# Screening crystals of space group I4_1/amd by minimum direct gap

Target: a minimum direct gap of 0.95 eV, within 0.20 eV. Candidates: 11 crystals of space group I4_1/amd. Method: PBEsol in GPAW 26.7.0, one candidate per run. Structures come from a prior relaxation with PBE.

The table lists the known mean atomic mass of each candidate.

```
candidate,mean atomic mass (u)
ZrTiO4,33.8
ScAgSe2,77.7
ZrSnO4,45.7
NbBO4,28.0
LiInO2,38.4
YPO4,30.6
SnO2,50.2
HfSiO4,45.1
TiCO4,20.6
TlReS4,86.5
YAsO4,38.0
```

In earlier results for crystals of space group I4_1/amd, those with a higher mean atomic mass mostly have a smaller minimum direct gap. The choice of candidate follows this trend. First calculated is NbBO4: 2.40 eV. A higher mean atomic mass should lower the result, so ZrSnO4 (45.7 u) follows and gives 2.46 eV. Contrary to the rule, the result for ZrSnO4 is further from the target. Other factors besides the mean atomic mass play a part, and the search proceeds. A higher mean atomic mass should lower the result, so ScAgSe2 (77.7 u) follows and gives 1.00 eV. This crystal fits the target, and no further candidates are needed.